The question here is which of 10 crystals of space group R3m has a maximum zone-centre phonon frequency without LO shift of 685.4 cm⁻¹, within 20.0 cm⁻¹. The maximum zone-centre phonon frequency without LO shift is calculated for one candidate at a time with PET-OMAD-S in UPET.

The following table gives the known mean atomic mass of every candidate.

| candidate | mean atomic mass (u) |
|---|---|
| AlGaBiAs | 95.2 |
| MgRuAs2 | 68.8 |
| AlInSbAs | 84.6 |
| TaNb2WC4 | 74.8 |
| TiMoN | 52.6 |
| Cd5Te4Se | 115.1 |
| Ga2In3Sb4N | 98.5 |
| Sc4TeSeC2 | 51.3 |
| ZnSnN2 | 53.0 |
| ZnCd3HgTe5 | 124.1 |

Within crystals of space group R3m, earlier results show that the maximum zone-centre phonon frequency without LO shift is mostly lower where the mean atomic mass is higher. This tendency guides the selection. The first candidate is TiMoN, with a maximum zone-centre phonon frequency without LO shift of 594.6 cm⁻¹. Next comes Sc4TeSeC2, chosen for its lower mean atomic mass of 51.3 u because the last result was too low, and it yields 672.2 cm⁻¹. This crystal is therefore the one that was sought.